For InN (zinc blende), the mean nearest-neighbour distance should reach 2.1170 Å, give or take 0.0010 Å. The setting varied is the thickness of a film with (110) faces, and each run uses PBEsol in VASP. Runs are available only at the following settings: 5.3, 7.1, 8.8 and 10.6 Å.

Starting at 5.3 Å, the calculation gives 2.0881 Å.

A first run at the edge of the range gave too low a value. There is nothing further out to try, so the search moves inward to 8.8 Å, which yields 2.1163 Å. That is within the tolerance of the target, so the search ends after two runs in total.